This section determines the share of Y replaced by Ti at which YN (rock salt) attains a mean nearest-neighbour distance of 2.265 Å, within 0.020 Å, using PBEsol calculations carried out in Quantum ESPRESSO 7.5. Calculations are available at 0, 25, 50, 75 and 100 % and at no other settings.

At 75 %, the starting point, the result is 2.194 Å. Because one result cannot indicate the direction, and this one lies below the target, a second point at 25 % is calculated. It comes out at 2.355 Å. A linear estimate from the last two results puts the target near 53 %. The closest setting that can be used is 50 %, where the result is 2.265 Å. Here the result agrees with the target of 2.265 Å to within the tolerance, and the search closes after three runs.